TiO2 (Pbca): vary strain along [010] under uniaxial stress until the volume per atom is 10.39 Å³ (tolerance 0.01 Å³). Calculated with PET-OMAD-S+D3(BJ) using UPET 0.3.1. Runs are available only at -3, -1.5, 0, +1.5 and +3 %.

Start at +1.5 %. Result: 10.50 Å³. Because stretching a crystal usually gives it more volume, a value that is too high calls for a step toward -1.5 %. Run at -1.5 %: 10.43 Å³. A line through the last two results gives about -3.2 %. Nearest setting is -3 %, result 10.39 Å³. This is within the tolerance around the target of 10.39 Å³, so the search ends here after three runs.